### ScRu (CsCl type): share of Sc replaced by Ti required for a specified lattice parameter a

For ScRu (CsCl type), the share of Sc replaced by Ti is varied until the lattice parameter a reaches 3.05 Å within 0.01 Å. All runs use PBEsol in Quantum ESPRESSO 7.5. The set of permitted settings is limited to 0, 33.3, 66.7 and 100 %.

The search starts at 66.7 %, where the result is 3.08 Å. With one result too high and no direction known, the next run goes to 100 %. It gives 3.05 Å. The target of 3.05 Å is met within the tolerance after two runs.